For LiMg6InO8 (P4/mmm), the question is which biaxial strain in the (110) plane gives a mean nearest-neighbour distance of 2.100 Å, within 0.001 Å. Calculations with PBE, run in VASP 6.6.1, are used to answer it. Calculations are available only at the following settings: -0.75, 0, +0.75 and +1.5 %.

Run one is made at 0 %. It gives 2.090 Å. Because stretching a crystal usually moves its atoms apart, a result that is too low tells us which side to search on. The next run uses +1.5 % and gives 2.109 Å.

Drawing a straight line through the last two points gives about +0.79 % for the target. The nearest setting we can use is +0.75 %. It gives 2.100 Å. This is within the tolerance, so the search ends here.